Search for a target maximum zone-centre phonon frequency without LO shift among crystals that contain boron

The question is which of 13 crystals that contain boron has a maximum zone-centre phonon frequency without LO shift within 30.00 cm⁻¹ of 548.47 cm⁻¹. LDA calculations in CP2K 2026.2 are done for one candidate at a time. The following table gives the mean nearest-neighbour distance of every candidate. These values come from earlier calculations.

| candidate | structure | mean nearest-neighbour distance (Å) |
|---|---|---|
| YB6 | Pm-3m | 1.80 |
| GaBO3 | R-3c | 1.50 |
| GaBN2 | P-6m2 | 1.69 |
| BAs | P6_3/mmc | 1.93 |
| Ni6BAs2 | P-62m | 2.19 |
| B3AsO6 | C2 | 1.41 |
| BSbP2 | P-3m1 | 2.10 |
| AlBN2 | R3m | 1.63 |
| InBSbAs | Pmm2 | 2.26 |
| AlBSbAs | R3m | 2.21 |
| InBP2 | P-4m2 | 2.20 |
| AlBN2 | P-4m2 | 1.68 |
| ScB2N3 | P6_3/mcm | 1.54 |

Among crystals that contain boron, a larger mean nearest-neighbour distance has mostly gone together with a lower maximum zone-centre phonon frequency without LO shift in earlier results, and the choice was made accordingly.

For the first candidate, GaBO3, the result is 1255.16 cm⁻¹. The result is too high, so a crystal with a larger mean nearest-neighbour distance is chosen next: Ni6BAs2, with 2.19 Å. It gives 535.86 cm⁻¹. With this result the search is complete: this crystal is the one required.